**Control of minimum direct gap in Ge8TeSe5S2 (Pm) by strain along [100] under uniaxial stress**

At which strain along [100] under uniaxial stress does the minimum direct gap of Ge8TeSe5S2 (Pm) come to 0.701 eV, within 0.010 eV? Calculations with rev-vdW-DF2, performed in CP2K, are used to answer this. Only the following settings can be evaluated: -2, -1, 0, +1 and +2 %.

The starting point is 0 %. The result there is 0.679 eV.

The result lies below the target. To establish the direction, a second run is carried out at +2 %, which yields 0.801 eV.

As the runs at 0 % and +2 % bracket the target, +1 % is tried next. It gives 0.737 eV.

Although the results for 0 % and +1 % enclose the target of 0.701 eV, neither lies within the tolerance, and no setting between them is available. The closest result is 0.679 eV, obtained with 0 %. A linear estimate puts the required setting at about +0.4 %.